To find which of 12 crystals of three elements reaches a band gap of 1.909 eV (within 0.060 eV), I ran G0W0@PBE in VASP 6.6.1 on one candidate after another. All geometries had been relaxed with r2SCAN+D3(BJ) before I ran these calculations.

Here are the candidates with their known mean atomic mass:

```json
[
  {"candidate": "HfSnS4", "structure": "P3m1", "mean atomic mass (u)": 70.91},
  {"candidate": "ScInSe3", "structure": "P3m1", "mean atomic mass (u)": 79.34},
  {"candidate": "Zr3Se2S4", "structure": "P-1", "mean atomic mass (u)": 62.21},
  {"candidate": "ZrSnS4", "structure": "P3m1", "mean atomic mass (u)": 56.36},
  {"candidate": "BiTeF", "structure": "P6_3mc", "mean atomic mass (u)": 118.53},
  {"candidate": "Ga2SeS", "structure": "P-3m1", "mean atomic mass (u)": 62.62},
  {"candidate": "BiSbTe3", "structure": "R3m", "mean atomic mass (u)": 142.71},
  {"candidate": "H2SeO3", "structure": "P1", "mean atomic mass (u)": 21.50},
  {"candidate": "TiSnS4", "structure": "P3m1", "mean atomic mass (u)": 49.14},
  {"candidate": "HfPtSe4", "structure": "P2/m", "mean atomic mass (u)": 114.91},
  {"candidate": "Al4PN3", "structure": "P-6m2", "mean atomic mass (u)": 22.62},
  {"candidate": "ZrSnS4", "structure": "P-3m1", "mean atomic mass (u)": 56.36}
]
```

In earlier results for crystals of three elements, the ones with a higher mean atomic mass mostly had a smaller band gap, which is what I used here.

I started with HfPtSe4, which gives 0.807 eV.

The value is too low, so ScInSe3 is tried next for its lower mean atomic mass of 79.34 u. It gives 1.924 eV.

This crystal is the one I was searching for.